This section looks for a formation energy of -2.537 eV/atom, within 0.100 eV/atom, among 11 crystals of space group I-42m. We compute the formation energy of each candidate separately, with MACE-MPA-0 in MACE 0.3.16. The table below gives the volume per atom of every candidate. These values come from earlier calculations.

<table>
<tr><th>candidate</th><th>volume per atom (Å³)</th></tr>
<tr><td>FeCu2SnS4</td><td>20.124</td></tr>
<tr><td>KMg2InS4</td><td>25.913</td></tr>
<tr><td>NaLaGe2O6</td><td>11.056</td></tr>
<tr><td>KScZr2O6</td><td>13.349</td></tr>
<tr><td>KLaHf2O6</td><td>13.816</td></tr>
<tr><td>LaLuAl2O6</td><td>10.591</td></tr>
<tr><td>HfTiSn2O8</td><td>11.382</td></tr>
<tr><td>SrHfAl2O6</td><td>10.406</td></tr>
<tr><td>BaCaRu2O6</td><td>12.672</td></tr>
<tr><td>ZnCu2SiTe4</td><td>27.597</td></tr>
<tr><td>TiAl2PbO6</td><td>10.454</td></tr>
</table>

Earlier results for crystals of space group I-42m show that those with a larger volume per atom mostly have a higher formation energy. This guides the choice of candidate.

BaCaRu2O6 is calculated first. It gives -1.869 eV/atom. The value exceeds the target. A smaller volume per atom is called for. SrHfAl2O6 has 10.406 Å³ and gives -3.162 eV/atom. The last two results define a straight line. It meets the target at a volume per atom of about 11.501 Å³. HfTiSn2O8, at 11.382 Å³, is nearest among those left. It yields -2.534 eV/atom. This meets the target of -2.537 eV/atom, so the search ends here.